The pressure giving CsLaCl4 (R-3m) a lattice parameter c of 25.3519 Å (within 0.0700 Å) is sought. Each run uses PBE in GPAW 26.7.0. Runs are available only at 0, 1.5, 3, 4.5 and 6 GPa.

Start at 0 GPa. Result: 27.3189 Å.
Value so far is too high. Since pressure usually shortens the lattice parameters, the next setting is 3 GPa, which gives 25.9973 Å.
Estimate by straight line: 4.5 GPa. Next run at 4.5 GPa: 25.5519 Å.
Continue further, to 6 GPa: 25.1799 Å.
Result: no setting qualifies. Closest is 6 GPa with 25.1799 Å. The target of 25.3519 Å lies between the values for 4.5 GPa and 6 GPa, two neighbouring settings, and interpolating linearly between them places it at about 5.3 GPa.